Here we search 13 crystals of space group I-4 for a band gap of 1.83 eV, to within 0.20 eV. Each candidate is calculated in turn with HSE06, using VASP. For the record, PBE was used to relax the crystal structures before these values were calculated.

For every candidate, the mean atomic mass is known in advance, as the table shows.

```json
[
  {"candidate": "Zr2SiGeO8", "mean atomic mass (u)": 34.26},
  {"candidate": "LiFePO4", "mean atomic mass (u)": 22.54},
  {"candidate": "AlIn4Sb5", "mean atomic mass (u)": 109.51},
  {"candidate": "HfSi5N8", "mean atomic mass (u)": 30.78},
  {"candidate": "CaLa4CdSe8", "mean atomic mass (u)": 95.71},
  {"candidate": "In2CuAgS4", "mean atomic mass (u)": 66.16},
  {"candidate": "GeSn5N8", "mean atomic mass (u)": 55.59},
  {"candidate": "Zr2SiPbO8", "mean atomic mass (u)": 45.48},
  {"candidate": "SnSiO4", "mean atomic mass (u)": 35.13},
  {"candidate": "ScZr2TaO8", "mean atomic mass (u)": 44.70},
  {"candidate": "ZnHgSiSe4", "mean atomic mass (u)": 87.13},
  {"candidate": "Hf2VAlO8", "mean atomic mass (u)": 46.91},
  {"candidate": "CaLa4HgSe8", "mean atomic mass (u)": 102.01}
]
```

For crystals of space group I-4, earlier data suggest the mean atomic mass and the band gap mostly move in opposite directions: a higher mean atomic mass usually means a smaller band gap. This steers the search.

Candidate one is In2CuAgS4, and it gives 1.17 eV. The result is below the target. Moving to a lower mean atomic mass, we try GeSn5N8 (55.59 u), which gives 1.27 eV. Since the value falls short, we turn to ScZr2TaO8, with a lower mean atomic mass of 44.70 u. The result is 5.17 eV. Joining the last two results with a straight line suggests a mean atomic mass near 54.03 u. Among those left, Hf2VAlO8 is nearest with 46.91 u. It comes out at 3.05 eV. The search ends without a match. Based on the results so far and the rule guiding the search, the wanted crystal should have a mean atomic mass between 46.91 u and 55.59 u, but none of the untried candidates falls in that range. The closest result was GeSn5N8's, at 1.27 eV. This took four runs in total.